# Target Fermi velocity for Re (hcp): search over pressure

This search targets a Fermi velocity of 5.901 ×10⁵ m/s, within 0.010 ×10⁵ m/s, for Re (hcp), varying the pressure. All runs use LDA in Quantum ESPRESSO. Runs can be performed at 0, 5, 10 and 15 GPa, and at no other setting.

A first calculation at 0 GPa gives 5.714 ×10⁵ m/s. The first run used the extreme setting at one end of the available range, and its value was already too low. Only settings on one side of it could therefore raise the value, and the next run used 5 GPa, which gave 5.812 ×10⁵ m/s.

A linear estimate based on the last two runs points to about 9.5 GPa, and the nearest available setting, 10 GPa, yields 5.906 ×10⁵ m/s. This is within the tolerance, and the search was stopped after three runs.